Finding the biaxial strain in the (110) plane that gives Ba2CaWO6 (I4/m) a set static permittivity

The static permittivity of Ba2CaWO6 (I4/m) depends on the biaxial strain in the (110) plane. We look for the setting that gives 25.8, within 0.3. Each run uses PBEsol in VASP 6.6.1. We restrict the search to the settings we can compute, which are -1.2, 0, +1.2 and +2.4 %.

We begin with 0 %. This gives 26.5.
The result lies too high. A single run cannot show the trend. We test +2.4 % and get 31.4.
The value moves away from the target. We go the other way, to -1.2 %. The result is 25.8.
The result is within the tolerance, so no further run is needed.

The table lists every run above in the order it was made.

```
strain (%)	static relative permittivity
0	26.5
2.4	31.4
-1.2	25.8
```